## Which of the crystals with the wurtzite structure meets the band gap requirement

We calculate the band gap of 11 crystals with the wurtzite structure one by one with MS2 in GPAW until one lands within 0.200 eV of 0.804 eV.

The table below lists the formation energy of each candidate from earlier calculations.

```
candidate  formation energy (eV/atom)
AlN                           -1.4775
CuBr                          -0.1593
GaP                           -0.4015
SiGe                           0.0557
InN                            0.0533
BN                            -1.2775
AlSb                          -0.2309
GaN                           -0.4445
GaSb                          -0.1252
HgSe                          -0.2034
BP                            -0.5193
```

Earlier results show a trend within crystals with the wurtzite structure. A higher formation energy mostly comes with a smaller band gap, which points to the next candidate.

The first calculation, for InN, returns a band gap of 0.000 eV. Below target. Next comes CuBr, with a lower formation energy (-0.1593 eV/atom), and the result is 0.697 eV. The result lies within the tolerance, so this is the crystal we look for, found after two runs.